The biaxial strain in the (001) plane is varied for Se (Pmma). The aim is a density of states near the Fermi level of 0.518 states/eV per atom, with a tolerance of 0.005 states/eV per atom. GPAW 26.7.0 with local orbitals computes each run with LDA. Before these calculations, the structures had been relaxed with r2SCAN+D3(BJ). The available settings are -3, -1.5, 0, +1.5 and +3 %. No others can be used.

The search begins at 0 %. This gives 0.466 states/eV per atom. This is too low. One run does not show which way to go. A second run at +1.5 % gives 0.496 states/eV per atom. From the last two runs, a straight line gives about +2.6 %. We take +3 %, the nearest setting. It returns 0.517 states/eV per atom. The target of 0.518 states/eV per atom is met within the tolerance. The search stops here.